**A search of crystals of space group R3m for a specified mean nearest-neighbour distance**

We screen 12 crystals of space group R3m for a mean nearest-neighbour distance of 2.3367 Å, allowing 0.0100 Å, with sequential LDA calculations in SIESTA.

All candidates come with a known mean atomic mass, given in the following table.

```
candidate      mean atomic mass (u)
AlGaTl2Te2Se2                114.83
In5Sb2As2P                    99.84
Cd2PI                         95.67
CdCoSe2                       82.32
Si3Ge2Sn2C3                   50.30
Ga4InAs2P3                    63.65
CdPbTeSe                     131.55
BeSnAs2                       69.39
MgPbSe2                       97.36
Zn5Te4Se                      91.63
AlIn4As3P2                    77.30
Zr2BrN2Cl                     54.30
```

We select candidates using earlier results for crystals of space group R3m, in which a higher mean atomic mass mostly accompanies a larger mean nearest-neighbour distance.

The first candidate is Ga4InAs2P3, whose mean nearest-neighbour distance comes out at 2.3799 Å. The result lies above the target, which points to Zr2BrN2Cl with its lower mean atomic mass of 54.30 u. It yields 2.3405 Å. The crystal thus meets the target of 2.3367 Å, and no further candidate is needed.